**Finding a wanted effective electron mass among crystals of space group P-62m**

Using GPAW 26.7.0 with r2SCAN, we go through 10 crystals of space group P-62m, one at a time, to find an effective electron mass of 0.60 mₑ within 0.01 mₑ.

Here is the band gap of each candidate, as found in earlier calculations.

```
candidate  band gap (eV)
K5LiSe3              1.8
Cs5NaSe3             1.6
KS                   1.8
CsS                  1.9
CsKS2                1.9
NaCaP                1.7
K5AgSe3              1.5
Rb5NaSe3             1.5
Rb5AgTe3             1.4
K5NaTe3              1.6
```

Among crystals of space group P-62m, a larger band gap has mostly gone with a larger effective electron mass in earlier results, which helps us decide what to try.

1. We start with Cs5NaSe3, whose effective electron mass comes out as 0.35 mₑ.
2. Since the result is below the target, we pick a crystal with a larger band gap, namely CsS (1.9 eV). It gives 0.60 mₑ.

That matches the target of 0.60 mₑ, so this is the crystal we were looking for, found after two runs.